Selecting from crystals that contain aluminium by effective hole mass

Calculations with LDA in Quantum ESPRESSO are run on 8 crystals that contain aluminium in turn. The aim is an effective hole mass of 2.5 mₑ. The tolerance is 0.1 mₑ. The crystal structures were relaxed beforehand with PBEsol.

The table below gives the known minimum direct gap of each candidate. The values are taken from earlier calculations.

| candidate | minimum direct gap (eV) |
|---|---|
| LaScAl2O6 (P-3m1) | 3.9 |
| AlN (Pa-3) | 2.2 |
| Ga3AlN4 (P-43m) | 2.4 |
| Sc2AlN3 (R3) | 2.1 |
| AlGa2InAs4 (Pm) | 0.3 |
| LiAlO2 (P4_12_12) | 4.6 |
| Al4AsP3 (P-4m2) | 1.4 |
| Sc2AlN3 (C2/m) | 0.8 |

Earlier results cover crystals that contain aluminium. They show that a larger minimum direct gap mostly comes with a larger effective hole mass. The workflow uses this to pick candidates.

The search begins with AlGa2InAs4, which gives an effective hole mass of 0.1 mₑ. The target is higher than this result. The next choice is LiAlO2, whose minimum direct gap is larger, at 4.6 eV. It gives 2.5 mₑ. Its result matches the target of 2.5 mₑ within the tolerance. This crystal is the one sought.